# Dependence of the density of states near the Fermi level of NbMoN2 (P-6m2) on the thickness of a film with (11-20) faces

For NbMoN2 (P-6m2), the thickness of a film with (11-20) faces is varied until the calculated density of states near the Fermi level equals 0.41 states/eV per atom within 0.01 states/eV per atom. All runs use PBEsol in GPAW 26.7.0. Calculations are available only at the settings 4.4, 5.9, 7.3 and 8.8 Å.

The first run, at 8.8 Å, gives 0.38 states/eV per atom.

The result of the first run, made at an end of the range, is too low. Only settings on one side are left, and 7.3 Å comes next, giving 0.41 states/eV per atom. The result falls within the tolerance, which ends the search after two runs.